At which strain along [001] under uniaxial stress does the Fermi velocity of WB (Cmcm) come to 6.997 ×10⁵ m/s, within 0.007 ×10⁵ m/s? This is determined here by calculations with r2SCAN, carried out in VASP. Runs can be performed at -1.5, -0.75, 0, +0.75 and +1.5 %, and at no settings in between.

Starting from +1.5 %, the first result is 7.083 ×10⁵ m/s. The opening run sat at one end of the available settings, and the value it produced was too high. The remaining candidates all lie on one side, so +0.75 % comes next. Its result is 7.054 ×10⁵ m/s. A linear estimate from the last two results places the target near -0.72 %, so the next run is at -0.75 %, the closest available setting. It yields 6.994 ×10⁵ m/s. That value is close enough to the target of 6.997 ×10⁵ m/s, and no further runs are needed.